**Locating a target shear modulus among crystals that contain tantalum**

The task is to pick, from 8 crystals that contain tantalum, a crystal with a shear modulus of 50 GPa within 5 GPa. We calculate the shear modulus with revPBE in SIESTA 5.4.2, one candidate at a time.

Earlier calculations give the volume per atom for every candidate, as listed in the following table.

```
candidate                  volume per atom (Å³)
TaC (NiAs type)                           11.91
TiTaC2 (P4/mmm)                           10.87
TaC (zinc blende)                         14.22
TaC (WC type)                             11.72
TaIrO4 (Cmmm)                             11.65
TaNb (CsCl type)                          18.47
BaTaO3 (cubic perovskite)                 14.21
TaNb (Cmmm)                               18.50
```

In earlier results for crystals that contain tantalum, the volume per atom and the shear modulus mostly move in opposite directions, those with a larger volume per atom having a lower shear modulus. We follow this trend in choosing. For TaC (WC type), the first candidate, the result is 135 GPa. The result is too high. Following the rule of thumb, we pick TaC (zinc blende), which has a larger volume per atom of 14.22 Å³, and obtain 79 GPa. Since the result is too high, we move to TaNb (CsCl type), whose volume per atom of 18.47 Å³ is larger. Its result is 49 GPa. This is the crystal we wanted, and the search ended after three runs.